### Search over biaxial strain in the (0001) plane for a target minimum direct gap in Al4GaInN6 (P3m1)

This section follows a search for the biaxial strain in the (0001) plane that brings the minimum direct gap of Al4GaInN6 (P3m1) to 2.657 eV, with a tolerance of 0.007 eV, based on HSE06@PBE runs in GPAW. The geometries were taken from an earlier relaxation with PBEsol. Runs are available at -0.75, 0, +0.75 and +1.5 % and at no other settings, which means the setting in question can only be one of these.

Starting at 0 %, the calculation gives 2.613 eV. Being too low, this value calls for a second run to settle the direction, made at -0.75 % and giving 2.559 eV. A linear estimate from the last two results places the target near +0.61 %. The closest setting available is +0.75 %, where the value is 2.655 eV. The result is within the tolerance of the target, which concludes the search.

For reference, the runs discussed so far are listed below in chronological order.

| strain (%) | minimum direct gap (eV) |
|---|---|
| 0 | 2.613 |
| -0.75 | 2.559 |
| 0.75 | 2.655 |